## Biaxial strain in the (001) plane needed for the target volume per atom of GaAuSeS (Cm)

We look for the biaxial strain in the (001) plane at which GaAuSeS (Cm) has a volume per atom of 22.41 Å³, within 0.01 Å³. All runs use r2SCAN+D3(BJ) in VASP. Runs are possible only at -1, -0.5, 0, +0.5 and +1 %.

We start at -0.5 % and obtain 22.25 Å³. The value so far is too low. Since stretching a crystal usually gives it more volume, the next run used 0 %, which gave 22.31 Å³. The last two runs, joined by a straight line, point to about +0.83 %. The nearest setting available is +1 %, which gives 22.41 Å³. This is within tolerance of the target, so the search ends.

Each run from this report appears below in the sequence in which it was made.

| strain (%) | volume per atom (Å³) |
|---|---|
| -0.5 | 22.25 |
| 0 | 22.31 |
| 1 | 22.41 |